This example shows how to search 9 crystals of space group P-6m2 for a formation energy of −0.868 eV/atom, to within 0.100 eV/atom, by calculating the formation energy of one candidate at a time with SevenNet-0+D3(BJ) in SevenNet.

Earlier calculations give the volume per atom for every candidate, as shown here.

| candidate | volume per atom (Å³) |
|---|---|
| AlGaIn2S6 | 20.852 |
| TiSiO4 | 20.781 |
| GaInTeSe | 29.465 |
| HfSiO4 | 23.224 |
| GaTlBi2O6 | 15.034 |
| Ga2SeS | 22.880 |
| AlGaIn2Se6 | 24.471 |
| Sc2GaInO6 | 12.175 |
| In2SeS | 27.710 |

Earlier results for crystals of space group P-6m2 show that those with a larger volume per atom mostly have a higher formation energy. We use this to guide our choice.

1. Our first calculation is for Ga2SeS, and it gives −0.644 eV/atom.
2. Since the value is too high, we look for a smaller volume per atom. AlGaIn2S6 has 20.852 Å³, and its result is −0.746 eV/atom.
3. Too high. Following the rule of thumb, we move to a smaller volume per atom and try TiSiO4 (20.781 Å³), which gives −2.895 eV/atom.

Let us take stock after three runs. The results and the rule we followed both point to volume per atom between 20.781 Å³ and 20.852 Å³ for the crystal we are looking for. Unfortunately, no untried candidate lies in that window, and so we stop. For the record, AlGaIn2S6 came closest, with −0.746 eV/atom.